For VB (Cmcm), the aim is to find the biaxial strain in the (001) plane at which the density comes to 5.49 g/cm³ within 0.01 g/cm³. Calculations with PET-OMat-S, carried out in UPET 0.3.1, settle the matter. Only the settings -0.75, 0, +0.75 and +1.5 % are open to calculation, which means that the value in question has to be located within this fixed set.

We begin at 0 %, where the calculation gives 5.63 g/cm³. It is known that stretching a crystal usually lowers its density. With the current value too high, this fixes the side on which the search must continue, and the run with +0.75 % returned 5.56 g/cm³.

A straight line through the last two runs reaches the target at about +1.50 %. The nearest available setting is +1.5 %, which gives 5.49 g/cm³. This meets the target 5.49 g/cm³ within the tolerance, which concludes the search after three runs.